A Debye temperature of 353.30 K is wanted, within 10.00 K. The candidates are 11 crystals of two elements. Each is calculated in turn, with LDA in SIESTA 5.4.2.

The table below gives the known mean atomic mass of every candidate.

```
candidate    structure  mean atomic mass (u)
Li3In            Fm-3m                  33.9
NaAg2      cubic Laves                  79.6
Na3As         P6_3/mmc                  36.0
SnS            WC type                  75.4
CoSi             P2_13                  43.5
TaW          CsCl type                 182.4
ScSi3       Cu3Au type                  32.3
Au3Pd            P-6m2                 174.3
TiO2             Fd-3m                  26.6
YSe        zinc blende                  83.9
HgTe         rock salt                 164.1
```

Earlier results are available for crystals of two elements. They show that those with a higher mean atomic mass mostly have a lower Debye temperature, and the candidates are chosen accordingly.

The first choice is Na3As, with a result of 291.17 K.

This is too low. So a crystal with a lower mean atomic mass is taken next: TiO2, with 26.6 u. It gives 355.79 K.

With this crystal, the search is complete after two runs.